**Selecting among crystals that contain phosphorus by their minimum direct gap**

The aim is to find, among 9 crystals that contain phosphorus, a crystal whose minimum direct gap is 0.9 eV to within 0.1 eV. Candidates were calculated one after another using HLE17 in VASP. Before these calculations, all structures were relaxed with r2SCAN. The following table gives the previously known mean atomic mass for every candidate.

```
candidate,structure,mean atomic mass (u)
B2PN,Pmc2_1,16.65
AlInAsP,P3m1,61.92
GaIn3P4,P3m1,67.26
Ag3PSe4,Pmn2_1,83.81
ZnCdGe2P4,I-4,55.87
Al3GaInP5,R3m,42.04
Al3In2As3P2,R3m,59.73
ZnSiP2,P-4m2,38.85
AlP,zinc blende,28.98
```

Within crystals that contain phosphorus, the mean atomic mass and the minimum direct gap have mostly moved in opposite directions in earlier results, those with a higher mean atomic mass having a smaller minimum direct gap. The next candidate is chosen accordingly. The search begins with ZnCdGe2P4, which gives 1.3 eV. The value lies above the target. GaIn3P4, whose mean atomic mass is higher at 67.26 u, is therefore calculated next and gives 0.9 eV. Since the value is within the tolerance, this crystal is identified as the one sought, and no further candidates need to be examined.